Among 12 films that contain aluminium, which one reaches an ionisation energy of 5.2 eV, to within 0.1 eV? Candidates are calculated one by one with LAK in VASP 6.6.1. These calculations start from structures relaxed earlier with PBEsol. Earlier calculations provide the band gap for all candidates, listed here.

```
candidate           crystal structure    film  band gap (eV)
AlGaPN(11-20)                    P3m1   7.0 Å           1.72
AlN(10-10)                   wurtzite  10.8 Å           3.12
AlGaSbAs(11-20)                  P3m1   4.2 Å           1.90
Al3In2As2P3(11-20)                R3m   8.1 Å           1.84
AlB3PN3(010)                       Cm   7.0 Å           1.29
GaAlSb2(11-20)                    R3m   8.7 Å           0.95
ScAlN2(010)                      C2/m   4.5 Å           0.68
AlGaCu2O4(001)                   Pnnm   4.4 Å           1.08
AlSb(110)                 zinc blende  19.6 Å           1.00
Al2SiGeO7(010)                     Cm  11.8 Å           3.67
Al2GaInP4(010)                     Cm   7.9 Å           1.94
Y2ScAlO6(11-20)                 P-6m2   7.0 Å           3.67
```

Among films that contain aluminium, the band gap and the ionisation energy have mostly risen together in earlier results: where the band gap is larger, the ionisation energy is usually higher. The search uses this as a guide.

The first candidate is AlGaSbAs(11-20), and its ionisation energy comes out as 5.5 eV.

Too high, so I pick AlB3PN3(010), whose band gap is smaller at 1.29 eV. Its result is 5.2 eV.

This is the crystal that was looked for, so the search ends here.